**Finding among crystals of three elements a crystal with a given formation energy**

The aim is to find, among 14 crystals of three elements, a crystal with a formation energy of -0.481 eV/atom, accepted within 0.080 eV/atom. Each candidate is calculated separately with PBEsol, using VASP.

Each candidate's mean atomic mass is already known. The table below lists these values.

```
candidate  structure  mean atomic mass (u)
DyZrHf2         Pmm2                 152.7
Ga2InAu2    P6_3/mmc                 129.6
HfGe3O8           Cm                  43.7
Na2CuO2       I4/mmm                  28.3
FeCo3Si4          R3                  43.1
RbBC7           Amm2                  20.0
Zn4OsN4        P-43m                  56.4
HfMo3N4        P-3m1                  65.3
MgCdTe2       Pmc2_1                  98.0
VBiTe4          C2/m                 128.4
CoAsO3           R3c                  36.4
Li3Sn2Bi2       C2/m                  96.6
MgPb2S3        P-3m1                  89.1
MnInF4         P-43m                  41.0
```

Among crystals of three elements, a higher mean atomic mass has mostly gone with a higher formation energy in earlier results. This trend guides the choice of candidates.

The search begins with VBiTe4, which gives -0.103 eV/atom.

To bring the value down, the next candidate should have a lower mean atomic mass. The choice is Li3Sn2Bi2, at 96.6 u, which gives -0.219 eV/atom.

From the last two points, a straight line predicts a mean atomic mass of roughly 24.8 u. The nearest remaining crystal is Na2CuO2, with 28.3 u. It yields -1.070 eV/atom.

The last two results, joined by a straight line, meet the target at a mean atomic mass of about 75.6 u. Of the remaining crystals, HfMo3N4 (65.3 u) is closest. It gives -0.843 eV/atom.

Since the value is too low, a candidate with a higher mean atomic mass is chosen next. This is MgPb2S3, whose mean atomic mass is 89.1 u, and its result is -0.811 eV/atom.

With the results at hand and the rule that steered the search, a suitable crystal would have a mean atomic mass somewhere between 89.1 u and 96.6 u. Among the candidates not yet tried, none lies in that range, and the search is closed after five runs. For reference, the closest value found was -0.219 eV/atom, obtained for Li3Sn2Bi2.